### Searching crystals of space group P4/mmm for a target maximum zone-centre phonon frequency without LO shift

Which of 9 crystals of space group P4/mmm has a maximum zone-centre phonon frequency without LO shift of 288 cm⁻¹, within 20 cm⁻¹? The maximum zone-centre phonon frequency without LO shift is calculated for one candidate at a time with MACE-MPA-0 in MACE.

Earlier calculations give the mean nearest-neighbour distance of each candidate:

```
candidate   mean nearest-neighbour distance (Å)
Co3NiCu4                                  2.488
HfAlNi6                                   2.527
RbKSb2O6                                  2.194
CsAgGe2Cl6                                2.772
Ba2ZrTiO6                                 2.208
GaPb2SbO6                                 2.142
TaCo2Ir                                   2.648
Mn6InAuC2                                 2.152
Ba2ZnHgO4                                 2.198
```

Among crystals of space group P4/mmm, a larger mean nearest-neighbour distance has mostly gone with a lower maximum zone-centre phonon frequency without LO shift in earlier results, and the search uses this.

We begin with Ba2ZrTiO6. Its maximum zone-centre phonon frequency without LO shift comes out as 709 cm⁻¹.

To bring the value down, the next choice has a larger mean nearest-neighbour distance: TaCo2Ir, with 2.648 Å, giving 212 cm⁻¹.

The last two results, joined by a straight line, point to a mean nearest-neighbour distance of roughly 2.581 Å. Among those left, HfAlNi6 is closest at 2.527 Å, and its result is 288 cm⁻¹.

The result meets the target, so this crystal ends the search.